### Reaching a chosen maximum zone-centre phonon frequency without LO shift in GeTe (R3m) by adjusting biaxial strain in the (0001) plane

The question here concerns GeTe (R3m): what biaxial strain in the (0001) plane brings its maximum zone-centre phonon frequency without LO shift to 130.8 cm⁻¹, give or take 0.8 cm⁻¹? Calculations with PBEsol, carried out in VASP, provide the answer. Runs can be made at -1.5, -0.75, 0, +0.75 and +1.5 %, but not at values in between or beyond these.

A first calculation at 0 % returns 123.3 cm⁻¹.

Because the value falls short of the target and one point alone does not reveal the trend, we add a run at -1.5 %, which yields 131.3 cm⁻¹.

This meets the target of 130.8 cm⁻¹ within the tolerance, and so the search is finished.